We look for a crystal with a density of 5.378 g/cm³, within 0.300 g/cm³, among 14 crystals of space group P3m1. Candidates are calculated one at a time with PBEsol, using Quantum ESPRESSO. Each candidate's mean atomic mass is already available and is shown in the table below.

```
candidate   mean atomic mass (u)
AlGa4InN6                   42.1
Ti2Si3C5                    24.0
CoNiPd                      74.7
Mg5CdSe6                    59.0
ScAl5N6                     22.0
SiGeC                       37.6
Al2InAsN2                   45.3
CuAuSn2                    124.5
MgSnPbS3                    74.4
InNiAuPd                   119.2
CoNiRuGe6                   72.7
GaAl3N4                     25.8
Ga2InSb2As                  95.5
Ga3AlAs4                    67.0
```

Among crystals of space group P3m1, a higher mean atomic mass has mostly gone together with a higher density in earlier results, and the search uses this to choose the next candidate.

1. Starting with Ti2Si3C5, the calculated density is 3.525 g/cm³.
2. This is too low, so the next candidate has a higher mean atomic mass: Al2InAsN2, whose mean atomic mass is 45.3 u. It gives 5.016 g/cm³.
3. The result is below the target. We therefore move to a crystal with a higher mean atomic mass, namely Mg5CdSe6 (59.0 u), which gives 3.696 g/cm³.
4. Against expectation, Mg5CdSe6 lies further from the target. The mean atomic mass alone does not decide the outcome, so the search goes on. Since the value is too low, the next choice is MgSnPbS3, with a higher mean atomic mass of 74.4 u. The result is 5.526 g/cm³.

With this result, the search for a crystal near 5.378 g/cm³ is complete.